Which of 12 crystals that contain magnesium has an effective electron mass of 0.41 mₑ, within 0.02 mₑ? To find out, the effective electron mass is calculated with rSCAN in VASP 6.6.1, one candidate at a time. All geometries had first been relaxed with PBEsol, a different method from the one used here. Earlier calculations give the band gap of each candidate, as listed below.

```
candidate      structure  band gap (eV)
MgCdSn2O6             R3            2.3
Mg3ZnCd2Se3S3       P31m            2.2
Mg2SeS               R3m            3.3
MgGeN2               R3m            0.6
Mg3SeO6              R-3            3.1
Mg2Cd4Se3S3         P3m1            1.7
Mg6TeSeO12           R-3            3.2
MgZn4Se2S3           R3m            2.3
MgZn2Cd2Te5         Imm2            1.6
Rb2LuYMg8Sb8        C2/m            0.6
CaMgTi2O6           Imm2            2.8
Mg2Sc2AlGaO8          Pm            4.3
```

Within crystals that contain magnesium, earlier results link a larger band gap to a larger effective electron mass in most cases. That link steers the choice.

We begin with MgGeN2. Its effective electron mass comes out as 0.15 mₑ.

The value is below the target, so the next choice is Mg3ZnCd2Se3S3, with a larger band gap of 2.2 eV, and it gives 0.18 mₑ.

The result is too low. Aiming higher, we pick a candidate with a larger band gap, namely Mg2SeS with 3.3 eV, and obtain 0.25 mₑ.

The result lies below the target. We move to a crystal with a larger band gap, Mg2Sc2AlGaO8 (4.3 eV), and get 0.46 mₑ.

With a target of 0.41 mₑ, the search comes up empty. Judging by the results and the rule that shaped the search, a suitable crystal would need a band gap between 3.3 eV and 4.3 eV. Among the candidates not yet tried, none lies in that band. The nearest result remains that of Mg2Sc2AlGaO8, at 0.46 mₑ.